Calculations with PBEsol+D3 in GPAW 26.7.0 were performed for one candidate at a time, in order to identify among 10 crystals that contain cadmium one whose minimum direct gap is 0.909 eV, within 0.090 eV.

The candidates are listed below together with their formation energy, as determined in earlier calculations.

| candidate | structure | formation energy (eV/atom) |
|---|---|---|
| Cs2CdPbF6 | Fm-3m | −2.521 |
| CsCdCl3 | cubic perovskite | −1.669 |
| Cs2CdPbI6 | Fm-3m | −1.309 |
| Ga2CdS4 | spinel | −0.741 |
| CdGeP2 | I-42d | −0.131 |
| Cs2CdPbCl6 | Fm-3m | −1.674 |
| CdSiP2 | I-42d | −0.242 |
| Al2CdS4 | spinel | −1.116 |
| Cd3Te2Se | I-4m2 | −0.395 |
| Cs2CdPbBr6 | Fm-3m | −1.551 |

Among crystals that contain cadmium, a higher formation energy has been found in earlier results to go mostly with a smaller minimum direct gap, and the choice of candidates was guided accordingly.

The calculation for Cs2CdPbI6, taken first, gave 1.649 eV.

The target having been exceeded, Al2CdS4 was chosen for its higher formation energy of −1.116 eV/atom. Its calculation gave 2.499 eV.

The calculation for Al2CdS4 contradicted the rule of thumb by moving away from the target. Other factors besides the formation energy are therefore involved, and the search was continued. A crystal with a higher formation energy was needed after this high value, and CdGeP2, at −0.131 eV/atom, was calculated, giving 0.946 eV.

This crystal was therefore identified as the one sought, after three runs.